For MgO (rock salt), the aim is to find the strain along [110] under uniaxial stress at which the minimum direct gap becomes 4.498 eV, within 0.020 eV. This was done with PBEsol, using Quantum ESPRESSO. Keep in mind that we can run it at 0, +1.2, +2.4 and +3.6 %, and at no other setting.

The first run, at 0 %, gave 4.634 eV.

Next comes +1.2 %, with a result of 4.504 eV. The reason for this choice is that the first run, at an end of the available settings, gave a value that was too high, which leaves only one side open. This result is close enough to 4.498 eV, so no further runs are needed. The search took two runs in total.